### Which of the crystals of three elements has the volume per atom we want

We have 11 crystals of three elements and want the one whose volume per atom is 17.5 Å³, within 0.4 Å³. Each candidate gets its own MACE-MPA-0 calculation in MACE, one after another.

We already know the mean atomic mass of all the candidates:

| candidate | mean atomic mass (u) |
|---|---|
| HfZn5Ni (P4/mmm) | 81 |
| SnSbO4 (I-4m2) | 51 |
| Cr2MoSi6 (C222) | 41 |
| SmCuSn (P6_3mc) | 111 |
| ScAgO3 (cubic perovskite) | 40 |
| AuRhPb4 (I422) | 188 |
| GaGeN2 (P6_3/mmc) | 43 |
| MnFeB8 (P2/m) | 20 |
| Ni3PdSi8 (P4/mmm) | 42 |
| Zr5Bi3P (P6_3/mcm) | 124 |
| ZrPtGe2 (P4/nmm) | 108 |

So, going by earlier results for crystals of three elements, a higher mean atomic mass mostly means a larger volume per atom, and that is how the candidate is chosen.

1. The first calculation is for Cr2MoSi6, and the result is 12.6 Å³.
2. The value is too low. The next choice is therefore HfZn5Ni, which has a higher mean atomic mass of 81 u, and its result is 16.0 Å³.
3. Following a straight line through the last two results lands at a mean atomic mass near 99 u. ZrPtGe2, at 108 u, is the nearest remaining match, and it gives 17.7 Å³.

With that result, close to 17.5 Å³, this crystal is the one the search was looking for.